The transverse speed of sound of 13 crystals of space group Fmm2 that contain arsenic is calculated one by one with PET-OMat-S (UPET) until one reaches 2.58 km/s within 0.07 km/s.

Candidates with their volume per atom, as calculated before:

```
candidate      volume per atom (Å³)
Al2Ga2As3P                     22.9
In8AsN7                        17.4
Al2Ga2AsP3                     21.5
In2CdSnAs2P2                   27.9
Al2Ga2Sb3As                    28.4
Al4Sb2AsP                      25.9
Al2In2Sb3As                    31.4
Al3GaSb2As2                    26.8
GaIn3As2N2                     20.8
AlB3As2P2                      15.0
Ga3InAs2N2                     18.3
Al3BAs2P2                      19.5
Al6Ag2AsP3Te4                  26.0
```

The choice of candidates relies on earlier results for crystals of space group Fmm2 that contain arsenic, in which a larger volume per atom has mostly come with a lower transverse speed of sound. Start with Al2Ga2As3P: 3.18 km/s. Above target. The next candidate, Al3GaSb2As2, has a larger volume per atom of 26.8 Å³ and returns 2.78 km/s. A line through the last two points gives volume per atom near 28.7 Å³. Al2Ga2Sb3As, at 28.4 Å³, is nearest. Result 2.58 km/s. This crystal fits. No further candidates checked.